Question: which of the 11 crystals that contain titanium has a density of 4.96 g/cm³, within 0.10 g/cm³? The density is calculated with r2SCAN in GPAW 26.7.0, one candidate at a time. Candidates and their known mean atomic mass:

```
candidate                 mean atomic mass (u)
ZrTi2TaSi4 (Pmmm)                         60.0
YTiO3 (cubic perovskite)                  37.0
HfTi2SnO8 (Imm2)                          43.4
ZrTiPb2O6 (I4mm)                          64.9
Ti2N (rutile)                             36.6
TiTaSi3Ge (C222)                          64.3
BaSrTi2O6 (P4mm)                          41.7
TiAg (CsCl type)                          77.9
TiPtSiGe (Pmc2_1)                         85.9
Ti3TaNb2C6 (P2/m)                         48.5
TiTaC2 (P2/m)                             63.2
```

Trend for crystals that contain titanium from earlier results: higher mean atomic mass, mostly higher density. The candidates are chosen accordingly. Run 1, BaSrTi2O6: 5.52 g/cm³. Since the last result is too high, the next candidate has a lower mean atomic mass: Ti2N, at 36.6 u, giving 4.93 g/cm³. This crystal is the one sought, and the search ends.